Using LDA in CP2K, I search for the biaxial strain in the (10-10) plane that gives Al2SbAs (R3m) a band gap of 0.286 eV, with a tolerance of 0.010 eV. Runs are possible at 0, +0.8, +1.6 and +2.4 %, and at no settings outside this list.

Starting at 0 %, I get 0.573 eV.

Because the first run, at the end of the range, gave a value that was too high, I could only move in one direction. I chose +0.8 % and obtained 0.483 eV.

A straight line through the last two runs reaches the target at about +2.55 %. The nearest available setting is +2.4 %, which gives 0.288 eV.

That is within the tolerance, so the search stops here.